A search is made among 14 crystals that contain silicon for a density of 4.80 g/cm³, within 0.20 g/cm³. One candidate at a time is calculated, with TM in VASP. Known in advance for all candidates is the mean atomic mass, given in the following table.

<table>
<tr><th>candidate</th><th>mean atomic mass (u)</th></tr>
<tr><td>Si4Ge3C (P-43m)</td><td>43</td></tr>
<tr><td>SiSnPb2O8 (Immm)</td><td>57</td></tr>
<tr><td>MnCo2Si (Heusler)</td><td>50</td></tr>
<tr><td>TiSiGe (F222)</td><td>50</td></tr>
<tr><td>Li2SiTe3 (Imm2)</td><td>71</td></tr>
<tr><td>SrSiAs2 (I-42d)</td><td>66</td></tr>
<tr><td>SiSnPb2Sb4 (I-4)</td><td>131</td></tr>
<tr><td>TaSiGe (F222)</td><td>94</td></tr>
<tr><td>SiC (wurtzite)</td><td>20</td></tr>
<tr><td>SiS2 (I-42d)</td><td>31</td></tr>
<tr><td>TiPdSi (Pnma)</td><td>61</td></tr>
<tr><td>FeSi2 (fluorite)</td><td>37</td></tr>
<tr><td>ZrTaCo4Si4 (Cmmm)</td><td>62</td></tr>
<tr><td>TiSi2C3 (P3m1)</td><td>23</td></tr>
</table>

The choice was guided by earlier results for crystals that contain silicon: where the mean atomic mass is higher, the density is mostly higher as well.

1. A first calculation, for TiPdSi, gives 6.94 g/cm³.
2. Above target, so the next candidate has a lower mean atomic mass: FeSi2 at 37 u, giving 4.91 g/cm³.

The target of 4.80 g/cm³ is met by this crystal. The search is complete after two runs.